Target: maximum zone-centre phonon frequency without LO shift of 294 cm⁻¹ (tolerance 20 cm⁻¹). Candidates: 10 crystals that contain indium. Method: PET-MAD-S 1.6, UPET 0.3.1, one candidate per run.

Each candidate is listed with its known mean atomic mass.

| candidate | mean atomic mass (u) |
|---|---|
| InBSb2 (P3m1) | 92.29 |
| YSc2InN4 (P4mm) | 43.71 |
| BaIn2AgIr (I4mm) | 133.41 |
| InPt3 (Cu3Au type) | 175.01 |
| AlGa2In3As6 (P3m1) | 80.03 |
| InIrBi (half-Heusler) | 172.01 |
| AlIn2BN4 (Cm) | 40.43 |
| BaInPt (P-6m2) | 149.08 |
| Al3In3Sb5As (P3m1) | 92.43 |
| YGa6InN8 (P-42m) | 45.88 |

For crystals that contain indium, earlier results indicate that the maximum zone-centre phonon frequency without LO shift is mostly lower where the mean atomic mass is higher. Candidates are selected accordingly. YGa6InN8 is calculated first. Result: 695 cm⁻¹. The result exceeds the target. The next choice, BaIn2AgIr, has a higher mean atomic mass of 133.41 u and gives 162 cm⁻¹. The result falls short of the target. The next choice, Al3In3Sb5As, has a lower mean atomic mass of 92.43 u and gives 326 cm⁻¹. The search ended without a match. Based on the results so far and the rule that guided the search, the wanted crystal should have a mean atomic mass between 92.43 u and 133.41 u. None of the untried candidates lies in that range. The closest result was that of Al3In3Sb5As, at 326 cm⁻¹.